The task is to find, among 14 crystals of space group Cm, a crystal with a band gap of 2.21 eV within 0.20 eV. We use PBE in VASP and treat the candidates one by one.

Earlier calculations give the formation energy of each candidate, as the following table lists.

```
candidate     formation energy (eV/atom)
Sc2GeSnO7                          −2.46
Ga2Cd3SnO8                         −1.42
SiC11                               0.29
ScAlGa2In2N6                       −0.57
SiGeSn                              0.08
InPtRuSb                           −0.19
HfSiGeSnO8                         −2.27
Ge7SnC4                             0.63
Mg2ZnCdCu2O6                       −1.38
CuAgGeTe3                          −0.09
Sc2SiSnO7                          −2.77
Si4Ge3SnC2                          0.28
Y2ScNbO7                           −3.34
ZnCdPb4O6                          −1.04
```

The choice of the next candidate follows a trend seen in earlier results for crystals of space group Cm: a higher formation energy mostly comes with a smaller band gap.

A first calculation, for Si4Ge3SnC2, returns 0.00 eV.

Too low a value calls for a lower formation energy. With −1.42 eV/atom, Ga2Cd3SnO8 fits, and its calculation yields 0.42 eV.

We are below the target and move to Sc2SiSnO7, whose formation energy of −2.77 eV/atom is lower. This gives 3.80 eV.

Drawing a straight line through the two latest results, we expect the target at a formation energy of roughly −2.13 eV/atom. HfSiGeSnO8, with −2.27 eV/atom, lies nearest among the rest. It yields 2.27 eV.

The crystal therefore satisfies the condition, and the search stops here.